Using MACE-MPA-0+D3(BJ) in MACE 0.3.16, the share of In replaced by Ga is varied until the formation energy of In2O3 (R-3c) lies within 0.0100 eV/atom of -1.8079 eV/atom. Runs are possible at 0, 25, 50, 75 and 100 % only, so the answer has to be one of these settings.

The first run, at 50 %, gives -1.9220 eV/atom. A second run at 100 % is needed, because the value is too low and one point alone does not show the direction. It gives -2.0809 eV/atom. Drawing a straight line through the last two results puts the target at about 14 %. Of the available settings, 25 % is nearest, and it gives -1.8534 eV/atom. From a linear estimate through the last two runs, the target lies near 10 %, so the next run is at 0 %, the closest setting available. It gives -1.8039 eV/atom. That result lies close enough to -1.8079 eV/atom, so no further run is needed.